The question was at which biaxial strain in the (001) plane the mean nearest-neighbour distance of Cs2AgBiCl6 (Fm-3m) reaches 2.9061 Å, within 0.0030 Å. It was answered by calculations with HSE06 in VASP. The answer has to be looked for among -2.25, -1.5, -0.75 and 0 %, since runs are possible at these settings only.

First, a run at 0 % was made, giving 2.9370 Å. Because the result so far was too high and stretching a crystal usually moves its atoms apart, -1.5 % was chosen next. It gave 2.9064 Å. This lies within the tolerance, and the search was stopped after two runs.